**Search over biaxial strain in the (0001) plane for a wanted minimum direct gap of Si3Ge (R3m)**

What biaxial strain in the (0001) plane brings the minimum direct gap of Si3Ge (R3m) to 2.667 eV, within 0.050 eV? This was settled by calculations with PBE0, using VASP. Before these calculations, the structures were relaxed with PBEsol. The settings at which runs are possible are limited to -2.4, -1.2, 0, +1.2 and +2.4 %.

The first run, at −2.4 %, gave 2.812 eV.

Since the first run already used an extreme setting and its value came out too high, the search could only continue in one direction. The next run was made at −1.2 %, which gave 2.683 eV.

The target of 2.667 eV is met within the tolerance, so no further runs were needed.